# Finding the right biaxial strain in the (001) plane for a chosen minimum direct gap in K2Se (antifluorite)

Calculations with PBEsol, run in ABINIT, are used here to find the biaxial strain in the (001) plane that brings the minimum direct gap of K2Se (antifluorite) to 2.257 eV within 0.006 eV. Runs are possible at -1.6, -0.8, 0, +0.8 and +1.6 %, and at no other settings.

At +1.6 %, the starting point, the result is 2.218 eV. With the first run at a limit of the range and its value too low, the remaining candidates all lie on one side. Trying +0.8 % next gives 2.259 eV. Close enough: the search is complete. Interpolated between the calculated points, the setting for exactly 2.257 eV comes to about +0.839 %.